This brief looks for the pressure at which Ta3NbSi4 (Pmmm) has a density of 10.19 g/cm³, to within 0.05 g/cm³. The calculations use r2SCAN and are run with VASP. For reference, the available settings are 0, 5, 10 and 20 GPa, and no others.

Starting at 0 GPa, the calculation gives 9.87 g/cm³.

The value so far is too low. Since pressure raises the density, the next run moves to 10 GPa, which gives 10.41 g/cm³.

A linear estimate based on the two most recent runs points to about 5.9 GPa. Running at the nearest setting, 5 GPa, gives 10.16 g/cm³.

With this, the target of 10.19 g/cm³ is reached within the tolerance, and no further runs are needed.

The following table gathers these runs in the sequence in which they were performed.

```
pressure (GPa)  density (g/cm³)
0                          9.87
10                        10.41
5                         10.16
```